Using VASP with PBEsol, we vary the strain along [001] under uniaxial stress for LaYTa2O8 (P2) until its volume per atom comes to 12.818 Å³, within 0.005 Å³. Runs are possible only at -0.8, 0, +0.8 and +1.6 %, so the answer is limited to these settings.

A first run at +1.6 % yields 12.914 Å³. So far the result is too high. It is known that stretching a crystal usually gives it more volume. This points to 0 % as the next setting, which yields 12.847 Å³. A straight line through the last two runs reaches the target at about -0.69 %. The nearest available setting is -0.8 %, which gives 12.816 Å³. The result is close enough to 12.818 Å³, and no further runs are needed.